# Finding the thickness of a film with (10-10) faces that gives MoN (P6_3/mmc) the wanted work function

To find at which thickness of a film with (10-10) faces the work function of MoN (P6_3/mmc) comes to 4.769 eV, within 0.010 eV, we ran calculations with PBE in the unnamed plane-wave code. The available settings are limited to 5, 7.4, 9.9 and 12.4 Å, and no runs are possible between or beyond them.

The search begins at 9.9 Å. The result is 4.734 eV.

The value is too low, and a single run does not indicate the direction. A second run at 5 Å therefore follows, and it gives 4.441 eV.

Since the last step made things worse, the next run is at 12.4 Å, on the opposite side. The result is 4.770 eV.

That is within the accepted range of the target, so the search finishes here.